There are 12 crystals of space group P3m1 that contain tellurium. We need one with a maximum zone-centre phonon frequency without LO shift of 220 cm⁻¹ within 8 cm⁻¹. Each candidate is run separately with PBE in VASP. Earlier calculations give the bulk modulus of each candidate:

| candidate | bulk modulus (GPa) |
|---|---|
| Hg3TeS2 | 43.3 |
| ZnCd2HgTe4 | 36.3 |
| ScCuTe2 | 54.9 |
| Hg4Te3Se | 35.2 |
| Zn3HgTe4 | 40.1 |
| Cd2HgTe2Se | 37.4 |
| MgCd3Te2S2 | 42.0 |
| Cd2TeSe | 39.3 |
| Mg2ZnTe2S | 39.3 |
| Hg4Te2SeS | 38.1 |
| Hg2TeSe | 37.1 |
| Zn2TeSe | 47.9 |

In earlier results for crystals of space group P3m1 that contain tellurium, bulk modulus and maximum zone-centre phonon frequency without LO shift mostly rise together. A higher bulk modulus points to a higher maximum zone-centre phonon frequency without LO shift. The next candidate is picked on that basis.

1. The first run is on ZnCd2HgTe4. It gives 172 cm⁻¹.
2. The value falls short. A crystal with a higher bulk modulus should help. Zn3HgTe4, at 40.1 GPa, gives 182 cm⁻¹.
3. A straight line through the last two results puts the target at a bulk modulus of about 54.5 GPa. Of those left, ScCuTe2 comes nearest (54.9 GPa). It gives 218 cm⁻¹.

The target was 220 cm⁻¹. This crystal meets it, so the search stops.